A wanted band gap for CsPbBr3 (cubic perovskite) by adjusting the share of Br replaced by I

Sought: the share of Br replaced by I that brings the band gap of CsPbBr3 (cubic perovskite) to 2.579 eV, within 0.030 eV. Each run uses GLLB-SC in GPAW 26.7.0. Geometries come from a prior relaxation with r2SCAN. The choice is limited to 0, 33.3, 66.7 and 100 %, since calculations are possible at these settings and at no others.

First, 66.7 %: the run gives 2.487 eV.

Too low, but the direction is not yet clear from a single run. A second run at 33.3 % gives 2.577 eV. This is within the tolerance. The search is complete after two runs.